A screen of crystals that contain aluminium for a chosen transverse speed of sound

Among 14 crystals that contain aluminium, we searched for one with a transverse speed of sound of 4.42 km/s, within 0.10 km/s, calculating the transverse speed of sound with PBEsol in the unnamed plane-wave code for one candidate at a time.

Values of the volume per atom from earlier calculations were available for all candidates and are given below.

```
candidate      structure  volume per atom (Å³)
ScAlCu2SeS3           P1                19.701
Li2Al2TeSe3           C2                24.397
TaAlPt2           P4/mmm                15.057
Ti3AlN4             R-3m                 9.081
AlB4As2P3            R3m                13.940
Al3In3Sb2As3P       P31m                26.909
AlPd8             I4/mmm                14.389
Hf2Al3Rh            R-3m                16.438
AlCo2Ag           P4/mmm                12.561
Ta2Al3Ir        P6_3/mmc                15.117
NbAl5Ni4          P4/mmm                12.624
AlGaInN3              Cc                12.228
AlWMo2          P4_2/mmc                14.989
Ti3AlC2         P6_3/mmc                12.426
```

For crystals that contain aluminium, earlier results indicated that the transverse speed of sound was mostly lower when the volume per atom was larger. The choice of candidates followed this trend. The calculation for NbAl5Ni4, the first candidate, yielded 3.62 km/s. To raise the result, we selected Ti3AlN4, whose volume per atom of 9.081 Å³ was smaller, and obtained 6.17 km/s. A linear estimate based on the last two results gave a volume per atom of about 11.512 Å³. The candidate AlGaInN3, with 12.228 Å³, was closest and resulted in 3.96 km/s. The search terminated after three runs without identifying the wanted crystal. Its volume per atom was constrained by the results and the guiding rule to lie between 9.081 Å³ and 12.228 Å³, yet the untried candidates all lay outside this range. The result closest to it was 3.96 km/s, obtained for AlGaInN3.